The question here is at which pressure the density of Ir (fcc) reaches 22.825 g/cm³, within 0.030 g/cm³. We answer it with MACE-MPA-0 calculations in MACE 0.3.16. Only the following settings are available for runs: 0, 4, 8 and 12 GPa.

At 0 GPa, the first calculation comes out at 22.256 g/cm³. We know that pressure raises the density. With the current value too low, the workflow steps to 4 GPa and obtains 22.450 g/cm³.

From the last two runs, a linear estimate lands at about 11.7 GPa. The closest setting we have is 12 GPa. There the value is 22.810 g/cm³. This is within the tolerance of the target, so the search stops here.